This search aimed to find the pressure that brings the lattice parameter a of LiHgB2C2 (P-3m1) to 2.7478 Å, within 0.0010 Å. All runs used PBE+D3(BJ) in VASP. Calculations could be set up at 0, 2, 4, 6 and 8 GPa and at no other settings.

Starting at 0 GPa, we obtained 2.7557 Å. Because pressure usually shortens the lattice parameters and the last result was too high, the next setting followed directly: 2 GPa. Its run gave 2.7481 Å. This was close enough to 2.7478 Å, which ended the search after two runs.